LDA calculations in VASP are used to find the biaxial strain in its plane at which GaTe (single layer) has an ionisation energy of 5.418 eV, to within 0.005 eV. Runs are limited to 0, +0.75, +1.5 and +3 %.

Starting at +1.5 %, the result is 5.460 eV.

The value is above the target, and the direction is not yet known. Second run at +3 % gives 5.418 eV. This meets the target within the tolerance, and no further runs are needed.